Finding the biaxial strain in the (001) plane at which HfWO5 (Pm) reaches a target in-plane stress

The aim is the biaxial strain in the (001) plane at which HfWO5 (Pm) has an in-plane stress of 6.0 GPa, to within 0.6 GPa. Calculations use PET-OMAD-S in UPET 0.3.1. The choice is limited to -2, -1, +1 and +2 %, since calculations are possible at these settings and at no others.

Starting at +1 %, the result is 3.1 GPa. It is known that more stretching needs more tensile stress. Because the current value is too low, the next run used +2 % and obtained 5.7 GPa. That result is within the tolerance, and the search stops after two runs.